Target: a mean nearest-neighbour distance of 2.295 Å for Zr3NbC4 (R-3m), within 0.001 Å, reached by adjusting the biaxial strain in the (0001) plane. Each run is a PET-OMAD-S calculation in UPET 0.3.1. No settings other than -0.5, 0, +0.5 and +1 % are available for runs.

First, -0.5 % is tried, giving 2.287 Å. The value so far is too low. Since stretching a crystal usually moves its atoms apart, +0.5 % was run next. It gave 2.298 Å. A straight line through the two latest results meets the target at about +0.23 %. The setting 0 % is taken as nearest and gives 2.293 Å. No available setting satisfies the tolerance. 0 % and +0.5 % are neighbours whose results enclose 2.295 Å, but neither is close enough. 0 % is the closest, with 2.293 Å. Linear interpolation between them gives about +0.20 %.